### Which of the crystals that contain nitrogen has the wanted minimum direct gap

There are 14 crystals that contain nitrogen to choose from. We want one with a minimum direct gap of 4.53 eV, give or take 0.10 eV. We calculate one candidate at a time with PW91 in Quantum ESPRESSO. The structures used here come from an earlier relaxation with PBEsol. The mean atomic mass of each candidate is already known. It is listed below.

| candidate | structure | mean atomic mass (u) |
|---|---|---|
| AlGa2N3 | P3m1 | 34.7 |
| AlBN2 | Pmc2_1 | 16.5 |
| YAlN2 | P3m1 | 36.0 |
| ScAlGaN3 | P3m1 | 30.6 |
| ScBN2 | R3m | 20.9 |
| Sc5InN6 | C2/m | 35.3 |
| Si3N4 | P6_3/m | 20.0 |
| GaN | zinc blende | 41.9 |
| GaInN2 | P3m1 | 53.1 |
| Y5InN6 | C2/m | 53.6 |
| AlGaIn2N4 | I-4 | 47.8 |
| ScBN2 | P3m1 | 20.9 |
| YGaIn2N4 | I-4 | 55.5 |
| Si2CN4 | Aea2 | 17.7 |

For crystals that contain nitrogen, earlier results show that the mean atomic mass and the minimum direct gap mostly move in opposite ways. So a higher mean atomic mass points to a smaller minimum direct gap. I chose candidates with this in mind.

1. Our first candidate is GaN, with a calculated minimum direct gap of 1.79 eV.
2. This is too low. So we pick a crystal with a lower mean atomic mass: AlBN2, with 16.5 u. It gives 4.62 eV.

The value is close enough to 4.53 eV. This crystal is the answer.